## Screening crystals of space group Amm2 that contain sulfur for a given density

The aim is to find, among 12 crystals of space group Amm2 that contain sulfur, one with a density of 3.039 g/cm³ (tolerance 0.100 g/cm³). Each candidate is calculated in turn with PET-MAD-S 1.6 in UPET.

The known mean atomic mass of each candidate:

```
candidate	mean atomic mass (u)
CdCu2SnSe2S2	73
Mg3CdSeS3	45
MgCdSn2PbS5	74
TiSnPb2S6	77
Be3CdSeS3	39
Zn3CdS4	55
CsNa2S3	46
WMoS3O	65
Zn3CdSeS3	60
KNa2S3	30
RbNa2S3	38
Na4CrSO8	22
```

Following earlier results for crystals of space group Amm2 that contain sulfur, in which a higher mean atomic mass mostly came with a higher density, the choice is made accordingly. First up is KNa2S3: 2.001 g/cm³. Too low. Next is Mg3CdSeS3, with the higher mean atomic mass of 45 u, giving 3.094 g/cm³. The target, 3.039 g/cm³, is met within tolerance, so the search ends with this crystal after two runs.